Problem: from 10 films that contain oxygen, find a crystal with an ionisation energy of 4.47 eV (tolerance 0.10 eV). The ionisation energy is computed with PBE in VASP 6.6.1 for one candidate at a time. Before these calculations, the structures had been relaxed with a different method, PBEsol.

The table below gives the band gap of every candidate, taken from earlier calculations.

```
candidate         crystal structure                     film  band gap (eV)
ZrHfSe2O2(010)                    –   7 Å, Se at the surface          0.217
LaNbO4(001)                  I4_1/a                    8.6 Å          3.945
CdPbO2(010)                  P2_1/m                    4.0 Å          2.245
ZrTiO4(001)                  I4_1/a                    5.2 Å          3.230
Mg2Si2SeO5(100)                   –  12 Å, Se at the surface          0.792
Mg2ZnCdO4(11-20)               R-3m                    7.7 Å          0.509
Y2HfSiO7(010)                    Cm                    4.6 Å          3.172
Rh2O3(0001)                    R-3c                    6.9 Å          0.311
Mg2As2O7(110)                  C2/m                    5.1 Å          3.407
TiO2(001)                      Pnma                   13.5 Å          2.631
```

For films that contain oxygen, earlier results indicate that a larger band gap mostly goes with a higher ionisation energy. The search uses this relation. We start with Mg2ZnCdO4(11-20), which gives 4.61 eV. A candidate with a smaller band gap should bring the value down. The next one is Rh2O3(0001), whose band gap is 0.311 eV, and it gives 4.86 eV. The result for Rh2O3(0001) departs from the expected trend and takes the value away from the target, so the band gap cannot be all that matters. The search continues. Since the value exceeds the target, we turn to a crystal with a smaller band gap, ZrHfSe2O2(010) (0.217 eV). Its result is 4.42 eV. Its result lies within the tolerance, so this is the crystal that was looked for.